## A search among crystals that contain gallium for a prescribed volume per atom

Calculations with PET-OMat-S in UPET 0.3.1 are used to identify which of 12 crystals that contain gallium has a volume per atom of 18.78 Å³, within 0.50 Å³. The candidates are treated one at a time. The table below lists the candidates together with their mean atomic masses, which are already known.

| candidate | structure | mean atomic mass (u) |
|---|---|---|
| Ga2BiN3 | P3m1 | 65 |
| Lu2Ga8Pd | P4/mmm | 92 |
| GaInCuO4 | R3m | 45 |
| GaPt2 | P-62m | 153 |
| AlGaIn2As2P2 | P1 | 67 |
| Sc6Al3GaIn2N12 | P-1 | 34 |
| AlGa5PN5 | Cm | 40 |
| Nb5CrGa2 | P-4m2 | 82 |
| Al2Ga2SbAsP2 | C2 | 57 |
| LaYGa4Pt4 | P4mm | 129 |
| Ta6ZnBeGa2 | Amm2 | 130 |
| YAl2GaN4 | P2/m | 34 |

The choice is guided by earlier results for crystals that contain gallium, in which those with a higher mean atomic mass mostly also have a larger volume per atom. The first crystal calculated is YAl2GaN4, with the result 10.40 Å³. As the value falls short of the target, the next candidate is chosen with a higher mean atomic mass. This is Lu2Ga8Pd (92 u), which yields 18.66 Å³. The search is complete, since this crystal meets the target, 18.78 Å³.